We look for a crystal among 12 crystals of space group Pm that contain sulfur whose formation energy is -0.29 eV/atom, to within 0.02 eV/atom. Each candidate is calculated separately with PBEsol, using VASP. The following table gives the known mean atomic mass of the candidates.

```json
[
  {"candidate": "InSbTe2S", "mean atomic mass (u)": 104.77},
  {"candidate": "Cd3Hg3Te4S2", "mean atomic mass (u)": 126.13},
  {"candidate": "Al3InS4", "mean atomic mass (u)": 40.50},
  {"candidate": "Mg3ZnSeS3", "mean atomic mass (u)": 39.18},
  {"candidate": "TaWTe3S", "mean atomic mass (u)": 129.94},
  {"candidate": "Fe2TeS3", "mean atomic mass (u)": 55.91},
  {"candidate": "MgZn2Hg2Te3S2", "mean atomic mass (u)": 100.32},
  {"candidate": "Rb2S3N2O3", "mean atomic mass (u)": 34.31},
  {"candidate": "Cd5Te3SeS", "mean atomic mass (u)": 105.59},
  {"candidate": "Al2GaInS6", "mean atomic mass (u)": 43.09},
  {"candidate": "TaNbW2S8", "mean atomic mass (u)": 74.83},
  {"candidate": "Cu4BiSb3S8", "mean atomic mass (u)": 67.81}
]
```

Previous results for crystals of space group Pm that contain sulfur suggest a rule we can use here: a higher mean atomic mass mostly comes with a higher formation energy. We pick candidates accordingly. We begin with Rb2S3N2O3. Result: -0.54 eV/atom. That is too low, so a crystal with a higher mean atomic mass is next: Cu4BiSb3S8, with a mean atomic mass of 67.81 u. It gives -0.30 eV/atom. That meets the target of -0.29 eV/atom, so the search stops with this crystal.